### Which pressure gives AlBiS3 (R3c) the volume per atom we want?

In this exercise, we look for the pressure at which AlBiS3 (R3c) has a volume per atom of 19.968 Å³, to within 0.020 Å³. The calculations use LDA in GPAW. The available runs cover 0, 0.5, 1 and 1.5 GPa, and no other settings.

The calculation at 0.5 GPa comes out at 20.261 Å³. At this point the result is too high, and pressure lowers the volume per atom. The search therefore continues with 1.5 GPa, which yields 19.971 Å³. This is within the tolerance, so the search ends here.